The question was which of 11 films that contain aluminium had an ionisation energy of 6.229 eV, within 0.060 eV. We calculated the ionisation energy one candidate at a time, with PBE in Quantum ESPRESSO. From earlier calculations we already had the band gap of each candidate, listed below.

\begin{tabular}{lrrr}
\hline
candidate & crystal structure & film & band gap (eV) \\
\hline
Al2InN3(11-20) & P3m1 & 6.5 Å & 1.223 \\
YSc2AlN4(010) & C2/m & 6.4 Å & 0.963 \\
Al2GaAsP2(010) & Imm2 & 7.9 Å & 1.203 \\
AlGa2As2N(010) & Imm2 & 3.8 Å & 0.732 \\
Al4N3F3(100) & C2 & 4.1 Å & 0.406 \\
AlIn4As2P3(11-20) & R3m & 8.4 Å & 1.205 \\
AlBiO3(11-20) & R3c & 5.4 Å & 2.447 \\
HfAlN2F(11-20) & P-6m2 & 8.3 Å & 0.503 \\
Al4GaAs2P3(100) & Imm2 & 7.9 Å & 1.345 \\
Al4GaAsP4(010) & Cm & 5.9 Å & 0.430 \\
ScAl3O6(10-10) & P-3m1 & 10.9 Å & 3.138 \\
\hline
\end{tabular}

We relied on a trend from earlier results for films that contain aluminium: a larger band gap mostly came with a higher ionisation energy. First up was Al2InN3(11-20). Its ionisation energy was 5.330 eV. It was too low, so we went for a crystal with a larger band gap. That was AlBiO3(11-20), at 2.447 eV, and it came out at 5.087 eV. For AlBiO3(11-20) the value went the wrong way, which showed that band gap did not tell the whole story. The search continued. With the result below the target, we chose ScAl3O6(10-10), which had a larger band gap at 3.138 eV, and got 6.199 eV. So this crystal was the one, and the search ended.